### Finding a match for a given effective hole mass in crystals that contain silicon

There are 13 crystals that contain silicon. We need one with an effective hole mass of 2.053 mₑ within 0.060 mₑ. Each candidate is run separately with PBE in CP2K. The input structures had already been relaxed using PBEsol.

From earlier calculations, the band gap of every candidate is known. It is listed below.

| candidate | structure | band gap (eV) |
|---|---|---|
| Ti3Si3N8 | R3 | 1.7 |
| ZrHf2Si3N8 | P1 | 2.7 |
| Zr3SiO8 | C2/m | 2.4 |
| Si2GeSn3N8 | C2 | 1.1 |
| Hf2SiSnO8 | Cmm2 | 2.9 |
| TiSiC2 | R3m | 1.3 |
| ZrSiGe2O6 | Pmm2 | 1.7 |
| Si9Sn | Imm2 | 0.3 |
| Hf2Si3PbN8 | C2 | 1.6 |
| Hf2SiSnO8 | Pm | 2.8 |
| SiGeSnPbO8 | Imm2 | 0.4 |
| CsSi | I4_1/acd | 1.1 |
| Hf2TiSiO8 | Imm2 | 2.3 |

For crystals that contain silicon, earlier results show a trend: those with a larger band gap mostly have a larger effective hole mass. The search uses this.

First candidate: Si2GeSn3N8. Its effective hole mass is 1.472 mₑ. Too low. Next is a crystal with a larger band gap: Ti3Si3N8, at 1.7 eV. It gives 1.603 mₑ. Too low, so we look for a larger band gap. Hf2TiSiO8 has 2.3 eV. It gives 1.782 mₑ. The result is below target. We move to a larger band gap and pick ZrHf2Si3N8 (2.7 eV). Result: 1.469 mₑ. ZrHf2Si3N8 went the wrong way. So the band gap is not all that counts. We go on. With the value too low, Hf2SiSnO8 (Cmm2) is chosen next for its larger band gap of 2.9 eV. Its result is 2.044 mₑ. This crystal fits the target 2.053 mₑ. The search ends here, after five runs.